Selecting from crystals of three elements by longitudinal speed of sound

Calculations with MACE-MPA-0 in MACE are used to search 12 crystals of three elements. The target is a longitudinal speed of sound of 10.13 km/s, with a tolerance of 0.10 km/s. One candidate is calculated at a time.

The volume per atom of each candidate is known from earlier calculations. The values are listed below.

| candidate | structure | volume per atom (Å³) |
|---|---|---|
| TiMoN2 | P4/mmm | 9.789 |
| LaY3Cl12 | P-6 | 25.698 |
| Si3Sn3N8 | Pm | 13.640 |
| MgTeO4 | Cmcm | 13.756 |
| Ti3CN2 | P2_1/m | 9.708 |
| Co21Ni2B6 | Fm-3m | 9.788 |
| CoRu2Mo | P-6m2 | 13.572 |
| Zr3Hf2O10 | I4/mmm | 11.217 |
| TiAl6Co | P-6m2 | 15.488 |
| MnSnO3 | R3c | 12.409 |
| ZnTeO4 | P2/c | 11.731 |
| FeCo2Pt | Pmmm | 12.599 |

For crystals of three elements, earlier results indicate that the volume per atom and the longitudinal speed of sound tend to move in opposite directions. This informs which candidate to try.

1. The search starts with TiMoN2, which gives 7.28 km/s.
2. The result lies below the target. We therefore turn to a crystal with a smaller volume per atom: Ti3CN2, at 9.708 Å³. Its value is 10.14 km/s.

This is the crystal we were looking for.